This search looks for the strain along [001] under uniaxial stress at which the volume per atom of BaSrZr2O6 (Imm2) comes to 14.66 Å³, to within 0.01 Å³. PBE calculations, run in VASP. Runs are possible only at -1.2, 0, +1.2 and +2.4 %.

Starting at −1.2 %: 14.58 Å³. Current result: too low. Because stretching a crystal usually gives it more volume, 0 % is the setting to try next. The run gives 14.66 Å³. The target is met within tolerance after two runs. No further runs.